Matching a wanted density of states near the Fermi level within a set of crystals that contain tungsten

Among 10 crystals that contain tungsten, we look for one whose density of states near the Fermi level is 0.738 states/eV per atom, to within 0.030 states/eV per atom. Each candidate is calculated separately with PBE, using Quantum ESPRESSO. The following table gives the volume per atom for each candidate, as obtained in earlier calculations.

| candidate | structure | volume per atom (Å³) |
|---|---|---|
| NbWCN | Pmm2 | 10.74 |
| W3Mo5 | Im-3m | 15.88 |
| VW | R-3m | 15.18 |
| Al3RuW | I4mm | 14.56 |
| Nb2WMo | Cmm2 | 16.89 |
| VWN2 | P6_3/mmc | 9.42 |
| PtW | P4/mmm | 15.57 |
| TiRu2W | Pmma | 14.79 |
| NbWC2 | R-3m | 10.88 |
| WP | zinc blende | 19.92 |

In earlier results for crystals that contain tungsten, crystals whose volume per atom is larger mostly have a density of states near the Fermi level that is higher. This gives us a reasonable order in which to try the candidates.

For WP, the first crystal we calculate, the density of states near the Fermi level is 1.414 states/eV per atom. This is too high, so we turn to a crystal with a smaller volume per atom: TiRu2W, whose volume per atom is 14.79 Å³. It gives 0.603 states/eV per atom. The last two results give a linear estimate. The target should lie at a volume per atom of about 15.64 Å³. Among those left, PtW is closest at 15.57 Å³. It yields 0.731 states/eV per atom. That matches the target of 0.738 states/eV per atom, so this is the crystal we wanted, and the search is complete after three runs.